## A search over the pressure for a chosen volume per atom of La2ScAlO6 (P4/mmm)

At which pressure does the volume per atom of La2ScAlO6 (P4/mmm) reach 11.83 Å³, within 0.01 Å³? We answer this with a series of PBEsol calculations in VASP. Because the runs could be performed only at 0, 1.5, 3 and 4.5 GPa, the search for the wanted value is restricted to these settings.

We begin at 0 GPa, which yields 11.92 Å³. The value so far was too high. Because pressure lowers the volume per atom, the next run used 1.5 GPa, which gave 11.83 Å³. The value is therefore acceptable, and the search concludes after two runs in total.